Out of 12 crystals of space group R-3m, we want one whose minimum direct gap comes to 4.7 eV, with a tolerance of 0.2 eV. The minimum direct gap is computed with HSE06 in the unnamed code, one candidate after another. The geometries come from an earlier relaxation with rVV10.

Before starting, here is the mean atomic mass of every candidate, taken as known.

| candidate | mean atomic mass (u) |
|---|---|
| CdCl2 | 61 |
| PbAs2Te2S2 | 97 |
| PbBr2 | 122 |
| GeBi2Te4 | 143 |
| ZnCl2 | 45 |
| PbAs2Te2O2 | 92 |
| Sb2Te2Se | 116 |
| Sc2TeSe2 | 75 |
| Sc2PbTe4 | 115 |
| PbAs2Te2Se2 | 110 |
| Sc2GeTe4 | 96 |
| GeSnSb4Te8 | 121 |

For crystals of space group R-3m, earlier results suggest that the mean atomic mass and the minimum direct gap move in opposite directions: a higher mean atomic mass mostly means a smaller minimum direct gap. The choice of candidate follows this rule. The search begins with Sb2Te2Se. Its minimum direct gap is 0.2 eV. To bring the result up, we choose ZnCl2, whose mean atomic mass of 45 u is lower. Its result is 5.6 eV. Drawing a straight line through the last two points, we expect the target near a mean atomic mass of 57 u. We pick CdCl2 (61 u), the nearest remaining, and get 4.8 eV. Its value is close enough to 4.7 eV, which makes it the crystal we wanted. The search took three runs.